### Band gap of crystals of three elements: selection of a candidate

This section searches 12 crystals of three elements for a band gap of 2.650 eV, with a tolerance of 0.100 eV. The band gap of each candidate is computed in turn with GPAW 26.7.0 at the PBEsol level. Structural relaxation had been carried out beforehand with PBE.

The mean atomic mass of each candidate is already known and is listed below.

\begin{tabular}{lrr}
\hline
candidate & structure & mean atomic mass (u) \\
\hline
LuGaO3 & R32 & 58.54 \\
Hf2CN & R-3m & 95.75 \\
ScAlN2 & R-3m & 24.99 \\
Na2SO4 & Fddd & 20.29 \\
SiGe2Pb & R3m & 95.14 \\
Al2Ga3Sb5 & Imm2 & 87.19 \\
Na2HCl & P4/mbm & 20.61 \\
ScAuGe & P4/nmm & 104.85 \\
ZnGeO3 & C2/c & 37.20 \\
TiVSi4 & Amm2 & 35.19 \\
InCuSe2 & I-42d & 84.08 \\
Rb2SnBr6 & Fm-3m & 85.45 \\
\hline
\end{tabular}

For crystals of three elements, earlier results indicate that the band gap is mostly smaller when the mean atomic mass is higher. This rule guided the next choice. The search begins with Na2SO4, which gives 4.942 eV. The value is above the target, and LuGaO3, with a higher mean atomic mass of 58.54 u, is tried next. It gives 2.648 eV. This is the crystal being searched for, and the search ends after two runs.